Reaching a target band gap in LiCl (rock salt) by adjusting the shear strain ε_xy

For LiCl (rock salt), the aim is a band gap of 6.13 eV, within 0.01 eV. The shear strain ε_xy is varied, and each setting is calculated with PBE in the unnamed code. No settings other than 0, +0.29, +0.57, +0.86, +1.14, +1.43, +1.71 and +2 % can be run.

A first run at 0 % gives 6.26 eV. The first run used an extreme setting, and its value was too high. Only settings on one side therefore remain. The next run uses +1.14 %. It gives 6.19 eV. Drawing a straight line through the two latest points places the target near +2.12 %. The run is made at +2 %, the nearest available setting, and gives 6.13 eV. This meets the target of 6.13 eV within the tolerance. Three runs were needed in total.